We want the share of Br replaced by I at which BeBr2 (Ibam) has an electronic permittivity of 3.925. A deviation of up to 0.040 is acceptable. The calculations use PBE+D3(BJ) in the unnamed code. Only the settings 0, 25, 50, 75 and 100 % are open to us.

The search starts at 75 %, which gives 3.683. Too low so far. We cannot yet tell which way to move. The second run, at 50 %, yields 3.474. The last step made things worse. Going to 100 % instead, on the other side, gives 3.936. The target was 3.925. This result lies within the tolerance, so we stop after three runs. Exactly 3.925 would correspond to about 98.9 %, interpolated between the runs.